I search 11 crystals that contain iron for a net spin moment per atom of 1.0 μB, within 0.1 μB. Each candidate gets its own PBEsol calculation in Quantum ESPRESSO.

From earlier calculations, the candidates have the following values of density of states near the Fermi level.

| candidate | DOS within 0.2 eV of the Fermi level (states/eV per atom) |
|---|---|
| Sr2NbFeO6 (P4/mmm) | 0.3 |
| FePt3 (Cmmm) | 1.0 |
| Fe2NiPtB4 (Pm) | 0.4 |
| FeNiB (Ima2) | 0.8 |
| Fe2Ni3Au3 (Pmmm) | 1.2 |
| Fe3Ni4Pt (R-3m) | 1.0 |
| Fe4CoNiPt2 (Amm2) | 1.0 |
| VFe2Si (Heusler) | 0.9 |
| Fe2SiGe (P2_1) | 0.9 |
| Fe2Ni2O (Cmmm) | 0.7 |
| Ba2FeWO6 (Fm-3m) | 0.2 |

For crystals that contain iron, earlier results show the density of states near the Fermi level and the net spin moment per atom mostly rising together. I use this to pick the next candidate.

For Fe2SiGe, the first candidate, the net spin moment per atom comes out at 0.5 μB. The value is too low. Next is Fe2Ni3Au3, with a higher density of states near the Fermi level of 1.2 states/eV per atom, and it gives 1.0 μB. This lies within the tolerance, so the search ends with this crystal after two runs.